### The strain along [010] under uniaxial stress at which HfO2 (Pnma) reaches a set maximum zone-centre phonon frequency without LO shift

The task is to find the strain along [010] under uniaxial stress at which the maximum zone-centre phonon frequency without LO shift of HfO2 (Pnma) reaches 693 cm⁻¹, within 1 cm⁻¹. Calculations with PBEsol in the unnamed plane-wave code answer this. Calculations are available only at -3, -2, -1 and 0 %.

A first calculation at 0 % yields 690 cm⁻¹. The first run used an extreme setting. Its value was too low. Only settings on one side remain. The next run uses −2 %. It gives 696 cm⁻¹. A linear estimate gives about −1.0 %. The run is made at −1 %, as close as the settings allow. The result is 693 cm⁻¹. This value is close enough to the target. The search is complete.